The share of O replaced by N at which the lattice parameter a of ScGaO3 (C2/m) equals 12.7271 Å within 0.0040 Å is sought. Calculations are carried out with PBEsol in VASP 6.6.1. No setting other than 0, 5.56, 8.33 and 16.67 % can be used in a run.

At 0 %, a value of 12.8009 Å is obtained in the first run. The first run was made at the extreme setting of the range, and the value obtained there was too high. Only settings on one side remain, so 5.56 % is run next. It gives 12.7763 Å. A linear estimate places the target at about 16.7 %. Since 16.67 % is the nearest setting available, the next run is made there, with a result of 12.7272 Å. The target is thereby met within the tolerance, so no further runs are made.